## Setting the lattice parameter a of In (bcc) through the share of In replaced by Ta

The task is set for In (bcc). At which share of In replaced by Ta does its lattice parameter a come to 3.2976 Å, within 0.0050 Å? Calculations with PBEsol in VASP 6.6.1 are used to answer this. Available settings: 0, 37.5, 50, 87.5 and 100 %. No other settings can be run.

At 50 %, a first value of 3.3569 Å is obtained.

The value is too high. Which way to go cannot be told from one run. A second run at 87.5 % gives 3.2967 Å. This lies within the tolerance of the target. The search is finished after two runs.